**Selecting from crystals that contain aluminium by effective electron mass**

This search asks which of 10 crystals that contain aluminium has an effective electron mass of 0.62 mₑ, within 0.01 mₑ. We calculate the effective electron mass with r2SCAN in VASP 6.6.1, one candidate at a time. Each candidate already has a band gap from earlier calculations. The table collects these values.

<table>
<tr><th>candidate</th><th>band gap (eV)</th></tr>
<tr><td>AlInO3 (P6_3/mmc)</td><td>3.01</td></tr>
<tr><td>Sc6Al3InN10 (Amm2)</td><td>0.76</td></tr>
<tr><td>LuSc2AlO6 (P-6m2)</td><td>4.02</td></tr>
<tr><td>AlCl3 (ReO3 type)</td><td>1.39</td></tr>
<tr><td>Y3AlO6 (R3)</td><td>5.24</td></tr>
<tr><td>Al2TeS2 (I4_1md)</td><td>3.10</td></tr>
<tr><td>Al2In2AsP3 (Amm2)</td><td>1.69</td></tr>
<tr><td>Al4SbAsP2 (Pm)</td><td>0.86</td></tr>
<tr><td>LuAlO3 (R3c)</td><td>6.05</td></tr>
<tr><td>ScAl2InN4 (I-4m2)</td><td>2.39</td></tr>
</table>

In earlier results, crystals that contain aluminium whose band gap is larger mostly show an effective electron mass that is larger. The choice of candidates relies on this.

The search begins with Al4SbAsP2, which gives 0.31 mₑ. Since the value is too low, we move to a larger band gap and calculate Y3AlO6 (5.24 eV), which yields 0.62 mₑ. This is the crystal the search looks for, so the search stops.